This section asks one question. What thickness of a film with (110) faces gives Mo (bcc) a density of states near the Fermi level of 1.04 states/eV per atom, within 0.01 states/eV per atom? Runs with optB86b-vdW in VASP settle it. The crystal structures had been relaxed with PBE before these calculations. The calculations can be done at 6.7, 8.9, 11.2 and 13.4 Å only.

A first run at 13.4 Å gives 0.84 states/eV per atom.

The search started from an extreme setting. That run gave a value that was too low. All remaining settings therefore lie on one side. The next choice was 8.9 Å, which gave 0.98 states/eV per atom.

The value moved the right way but has not reached the target. We continue to 6.7 Å. It yields 1.04 states/eV per atom.

The result lies within the tolerance. No further runs are needed.